### Selecting from crystals that contain vanadium by Debye temperature

We search 14 crystals that contain vanadium for a Debye temperature of 328.64 K, within 10.00 K, with one SevenNet-l3i5 calculation in SevenNet per candidate.

The mean nearest-neighbour distance of each candidate, known from earlier calculations, is listed below.

| candidate | structure | mean nearest-neighbour distance (Å) |
|---|---|---|
| TiV3Pd4Si4 | Pm | 2.44 |
| VGaGe | Fdd2 | 2.61 |
| V12AlSn3 | Fm-3 | 2.49 |
| Hf4V2C3N3 | Pm | 2.15 |
| Y2V2AlSb | Amm2 | 2.77 |
| Ta2NbV2C5 | Immm | 2.18 |
| Nb3V3As2 | R32 | 2.55 |
| V2MnRu | P4/mmm | 2.54 |
| HfVO4 | I4_1md | 1.96 |
| VCr4CuS8 | F-43m | 2.32 |
| Hf4VC5 | R-3m | 2.26 |
| ScZrVMn | Pmmm | 2.81 |
| VMoN2 | Pmm2 | 2.11 |
| Hf3VO8 | C2/m | 2.02 |

Previous results for crystals that contain vanadium link a larger mean nearest-neighbour distance mostly to a lower Debye temperature, and the choice is based on this.

For the first candidate, TiV3Pd4Si4, the Debye temperature is 378.67 K.

Since the result is too high, we turn to a larger mean nearest-neighbour distance and take Nb3V3As2 (2.55 Å). It gives 432.49 K.

Nb3V3As2 moved away from the target despite the rule of thumb, showing that the mean nearest-neighbour distance does not decide alone. The search continues. A larger mean nearest-neighbour distance should lower the result, so ScZrVMn (2.81 Å) is calculated next, giving 263.22 K.

From the last two results, a straight line suggests a mean nearest-neighbour distance of about 2.71 Å. Y2V2AlSb, with 2.77 Å, is nearest among the rest and gives 324.52 K.

This is the crystal sought, and the search ends.